Target: a density of 15.81 g/cm³ (within 0.03 g/cm³) for FeNi2Pt3 (P2/m). The biaxial strain in the (001) plane is varied and each setting is calculated with PBEsol in VASP. Calculations are available only at -1.6, -0.8, 0, +0.8 and +1.6 %.

Starting at 0 %, the run gives 16.11 g/cm³. The last result is too high. As stretching a crystal usually lowers its density, the next candidate is +0.8 %, whose run gives 15.95 g/cm³.

By linear estimate from the last two runs, the target lies near +1.50 %. The run at +1.6 %, the closest setting available, gives 15.79 g/cm³. This meets the target: at +1.6 % the result is 15.79 g/cm³, after three runs.

The runs described above appear in the following table in order of execution.

| strain (%) | density (g/cm³) |
|---|---|
| 0 | 16.11 |
| 0.8 | 15.95 |
| 1.6 | 15.79 |